Target volume per atom for Cu2SnP2Cl2 (Fmm2), varying the strain along [001] under uniaxial stress

Goal: find the strain along [001] under uniaxial stress at which the volume per atom of Cu2SnP2Cl2 (Fmm2) reaches 20.591 Å³, within 0.020 Å³. Calculations with PBE+D3(BJ) in VASP 6.6.1 answer this. Runs are possible only at -1.2, 0, +1.2 and +2.4 %.

Run one is at -1.2 % and gives 20.438 Å³.

Stretching a crystal usually gives it more volume. With the current value too low, that points to 0 %, which gives 20.582 Å³.

The search ends with this run, as the result lies within the tolerance.